# Choosing the biaxial strain in the (001) plane that gives FePt (P4/mmm) a target mean nearest-neighbour distance

The task: find the biaxial strain in the (001) plane at which FePt (P4/mmm) has a mean nearest-neighbour distance of 2.6451 Å, give or take 0.0007 Å. Each trial is an MEAM calculation run in LAMMPS 22 Jul 2025. The available settings are limited to -1, -0.5, 0, +0.5 and +1 %.

The first run, at 0 %, gives 2.6464 Å.

Too high so far. To see which way the value moves, we make a second run at +0.5 %, which gives 2.6429 Å. Here the search runs out of settings. Between the neighbours 0 % and +0.5 % the result passes through 2.6451 Å, but neither lands within the tolerance. We report 0 % as the closest, with 2.6464 Å, and note that a straight line between the two results meets the target at about +0.19 %.